Finding the biaxial strain in the (001) plane that gives GaAs (zinc blende) a target in-plane stress

The question is which biaxial strain in the (001) plane brings the in-plane stress of GaAs (zinc blende) to −1.7 GPa within 0.3 GPa. I calculate this with PBEsol in VASP. The available settings are -3, -1.5, +1.5 and +3 %, and I have no runs between them.

My first run is at +1.5 % and yields 1.6 GPa. The last result was too high. Since more stretching needs more tensile stress, the target lies toward −3 %, and that run gave −3.9 GPa. A straight line through the last two runs reaches the target at about −1.2 %. The nearest available setting is −1.5 %, which gives −1.8 GPa. This result is within the tolerance, which ends the search after three runs.